We search among 16 crystals of space group R3 for one with a band gap of 3.64 eV within 0.20 eV, computing one candidate at a time with r2SCAN in Quantum ESPRESSO. A relaxation with PBE precedes these calculations and fixes the structures.

Each candidate comes with a known mean atomic mass, as listed here:

| candidate | mean atomic mass (u) |
|---|---|
| Co3PtSi4 | 60.53 |
| Mn3CoSi4 | 42.01 |
| NbVAg2O6 | 45.56 |
| RbLiNb2O6 | 37.42 |
| NaLiNb2O6 | 31.17 |
| Co3RuSi4 | 48.78 |
| NaLiNb2S6 | 40.81 |
| NaLiNbVS6 | 36.61 |
| TiAg2WO6 | 54.34 |
| Li2NbVO6 | 25.37 |
| LiNbWO6 | 42.19 |
| Li2TaNbO6 | 38.37 |
| TaNbH2O6 | 37.19 |
| Li2TiWO6 | 34.16 |
| LiNb2AgO6 | 39.66 |
| NaNb2HO6 | 30.58 |

Among crystals of space group R3, a higher mean atomic mass has mostly gone together with a smaller band gap in earlier results, and the search makes use of this. The first candidate is LiNb2AgO6, and its band gap comes out as 2.87 eV. This is too low, so we take a crystal with a lower mean atomic mass next: Li2TiWO6, whose mean atomic mass is 34.16 u. It gives 3.10 eV. The result lies below the target. We move to a lower mean atomic mass and choose NaLiNb2O6 (31.17 u), which yields 3.66 eV. The result lies within the tolerance. We take this crystal as the answer and end the search.